Calculations with optB88-vdW in VASP 6.6.1 are used to find, among 9 crystals that contain magnesium, a crystal whose band gap equals 0.50 eV to within 0.06 eV. Only one candidate is calculated at a time. The crystal structures were relaxed beforehand with HSE06. The following table gives the known mean atomic mass of each candidate.

| candidate | structure | mean atomic mass (u) |
|---|---|---|
| MgCdSe2 | Cm | 73.66 |
| Mg2GaAgSe4 | I-42m | 67.76 |
| Mg5CdSe6 | Cm | 58.98 |
| Mg2CdHg2Te5 | C222 | 120.02 |
| CaMgGaAgSe4 | I-4 | 69.73 |
| MgCd2Se3 | Cc | 81.01 |
| MgSe | zinc blende | 51.64 |
| Mg2CdHg2Te5 | C222_1 | 120.02 |
| MgAl4As4Se | R3m | 51.09 |

Earlier results for crystals that contain magnesium show that those with a higher mean atomic mass mostly have a smaller band gap. This was used to guide the choice of candidates. Starting with CaMgGaAgSe4, a value of 1.33 eV is obtained. Since the value is too high, the search moves to a higher mean atomic mass. For Mg2CdHg2Te5 (C222), with 120.02 u, 0.53 eV is obtained. This is within the tolerance of the target, 0.50 eV, and this crystal is therefore identified as the one sought. The search ended after two runs.